At which share of Zn replaced by Be does the transverse speed of sound of ZnSe (zinc blende) reach 2.34 km/s, within 0.06 km/s? This was determined by PBEsol calculations in Quantum ESPRESSO. Results can be obtained at 0, 25, 50, 75 and 100 %, but not at intermediate or further settings.

The first run, at 25 %, gives 2.53 km/s. Being above the target, the first value does not by itself indicate how to proceed, so 50 % is tried next and gives 2.78 km/s.

Fitting a straight line to the two most recent points suggests about 6 %. The closest setting that can be used is 0 %, where the result is 2.31 km/s. This value meets the target within the tolerance, and the search is therefore complete.